This search looks for the pressure that brings the melting point of PbTe (rock salt) to 1193.4 K within 1.0 K, using Quantum ESPRESSO with PBEsol. Melting was simulated with a machine-learned potential, and the result corrected to PBEsol. Only the following settings are available for runs: 0, 0.5, 1, 1.5 and 2 GPa.

Running at 0 GPa first, we obtain 1142.5 K. With the first run at the end of the range already too low, every remaining candidate lies on one side. The workflow picks 1 GPa and obtains 1190.4 K. That moved in the right direction, though not far enough. The next run is at 2 GPa, further on, and gives 1209.8 K. The target lies between the results at 1 GPa and 2 GPa, so we try 1.5 GPa, which sits between them. It gives 1192.9 K. The result falls within the tolerance, which completes the search.